This section searches 11 crystals that contain niobium for a minimum direct gap of 0.86 eV ± 0.07 eV. Calculations use PBE+D3(BJ) in VASP 6.6.1, one candidate at a time.

Table: volume per atom per candidate, from earlier calculations.

```
candidate            volume per atom (Å³)
LiNbSe2O7 (Cmcm)                    13.43
NaNbSe2O7 (Cmcm)                    13.93
NbAuSe2O7 (Cmcm)                    14.20
LuNbP2I2 (Pm)                       26.35
ScNbBr2N2 (Pmm2)                    19.86
Nb2PbAs2O9 (I4/mmm)                 12.49
ScNbP2I2 (Pm)                       26.77
ScNbP2Br2 (Pm)                      22.71
NbAsO4 (Pmn2_1)                     14.85
KNbSb2O6 (P4mm)                     15.82
NbSe2Br2 (C2/m)                     25.05
```

Earlier results for crystals that contain niobium show that those with a larger volume per atom mostly have a smaller minimum direct gap. This guides the choice of candidates.

1. For Nb2PbAs2O9, the first candidate, the calculation gives 1.28 eV.
2. Above target. A candidate with a larger volume per atom is taken: KNbSb2O6, volume per atom = 15.82 Å³, giving 1.19 eV.
3. The result exceeds the target. The next choice, ScNbP2Br2, has a larger volume per atom of 22.71 Å³ and gives 0.87 eV.

This crystal fits the search, which ends after three runs.